At which share of Ir replaced by W does the lattice parameter a of IrO2 (rutile) reach 4.8810 Å, within 0.0200 Å? This is answered here by calculations with PBEsol in Quantum ESPRESSO 7.5. The runs were limited to 0, 25, 50, 75 and 100 %, and any answer has to be chosen from among these settings.

At 25 %, the starting point, the result is 4.5422 Å.

This is too low, and with only one run it is not yet clear which way to go. A second run is therefore made at 0 %, giving 4.4770 Å.

The last step went the wrong way, so the next run is on the other side, at 50 %. It gives 4.5945 Å.

The direction was right but the step too short. A run further on, at 75 %, gives 4.8817 Å.

This meets the target within the tolerance, and the search stops after four runs.